## Finding a desired Debye temperature among crystals that contain magnesium

This search covers 13 crystals that contain magnesium. We seek a Debye temperature of 643.8 K within 10.0 K. Each candidate is calculated in turn with PBEsol in VASP 6.6.1. The volume per atom of the candidates, from earlier calculations, is listed below.

| candidate | volume per atom (Å³) |
|---|---|
| Mg4SiGe (P4/mmm) | 21.3 |
| LiMgSb (P6_3mc) | 23.7 |
| MgCdGeSnO6 (R3) | 11.0 |
| Mg4H5F3 (Imm2) | 10.4 |
| Mg6Sb3As (R-3m) | 27.3 |
| Mg8Si3Ge (Pm-3m) | 21.2 |
| Ba2MgS3 (P-3m1) | 26.4 |
| MgZnS2 (P3m1) | 20.9 |
| Mg3BiAs (C2/m) | 24.4 |
| MgTi2O4 (spinel) | 10.7 |
| MgGeN2 (R3m) | 12.0 |
| MgZnMo2O8 (P2) | 10.8 |
| Mg5ZnSe6 (Cmmm) | 19.9 |

For crystals that contain magnesium, volume per atom and Debye temperature mostly move in opposite directions in earlier results. A larger volume per atom therefore suggests a lower Debye temperature.

1. We start with LiMgSb. It gives 250.3 K.
2. Since the value is too low, we try Mg4H5F3. Its volume per atom of 10.4 Å³ is smaller. The result is 643.5 K.

This crystal is the one sought, and the search stops.